Here the volume per atom of NbSnO4 (Cmmm) should come out at 12.04 Å³, within 0.03 Å³. The unknown is the pressure. We search for it with SevenNet-0 runs in SevenNet 0.13.0. Only a fixed set of settings is allowed: 0, 3, 6 and 9 GPa.

We start at 0 GPa. The result is 12.47 Å³. So far the value is too high. Since pressure lowers the volume per atom, the search moves to 6 GPa. The result is 12.10 Å³. The change was in the right direction but too small. At 9 GPa, further along, we get 11.95 Å³. Here no setting is good enough. The target, 12.04 Å³, lies between the results for 6 GPa and 9 GPa, which are neighbours. Both are outside the tolerance. Of the two, 6 GPa comes closest with 12.10 Å³. Interpolating linearly, the target would be reached at about 7.2 GPa.

Here are all the runs from this section, listed in the order they were made.

\begin{tabular}{lr}
\hline
pressure (GPa) & volume per atom (Å³) \\
\hline
0 & 12.47 \\
6 & 12.10 \\
9 & 11.95 \\
\hline
\end{tabular}